**Searching crystals of space group P31c for a target volume per atom**

The aim was to identify which of 12 crystals of space group P31c had a volume per atom of 12.05 Å³ within 0.30 Å³. Candidates were calculated one after the other with PBE+U in VASP.

The previously known mean atomic mass of the candidates is tabulated below.

```
candidate  mean atomic mass (u)
CrAgPtF6                     52
Li2V3MnO8                    25
RbVCuO4                      38
V3Zn2O8                      32
Li2MgV3O8                    23
NiBi3O6                      78
Mg2V3O8                      25
CsNiSiO4                     41
MnBi3O6                      78
Li2V3ZnO8                    26
Li2V3NiO8                    25
V3MnAg2O8                    39
```

Previous results on crystals of space group P31c showed the mean atomic mass and the volume per atom mostly rising together, those with a higher mean atomic mass having a larger volume per atom. This guided the search.

The calculation for Li2V3NiO8, the first candidate, yielded 10.37 Å³. This result was too low, so a crystal with a higher mean atomic mass was taken next: RbVCuO4, with 38 u, gave 18.15 Å³. A straight line through the last two results placed the target at a mean atomic mass of about 28 u. Of the remaining candidates, Li2V3ZnO8 came closest, with 26 u, and gave 10.55 Å³. To raise the result, we selected V3Zn2O8, whose mean atomic mass of 32 u was higher, and obtained 11.15 Å³. The interval from 32 u to 38 u in mean atomic mass was indicated by the results and the search rule as the location of the wanted crystal. No untried candidate lay within it, so the search was closed. The closest computed value was that of V3Zn2O8, 11.15 Å³.